**Locating the biaxial strain in the (100) plane at which CoNiPtSi3 (Pmm2) attains a required strain normal to the plane**

We sought the biaxial strain in the (100) plane at which the strain normal to the plane of CoNiPtSi3 (Pmm2) reaches 0.9 %, within 0.2 %, using r2SCAN calculations in VASP. Runs are available at -1, -0.5, +0.5 and +1 % and at no other settings.

The first run, at +0.5 %, gives −0.8 %.
Because a crystal that is stretched in a plane usually gets thinner across it, a result that is too low points towards −1 %. The calculation at that setting gives 1.7 %.
The last two values, joined by a straight line, point to about −0.52 %. Since −0.5 % is the closest available setting, it was used next and gives 0.8 %.
With the target of 0.9 % now matched within the tolerance, the search ends after three runs.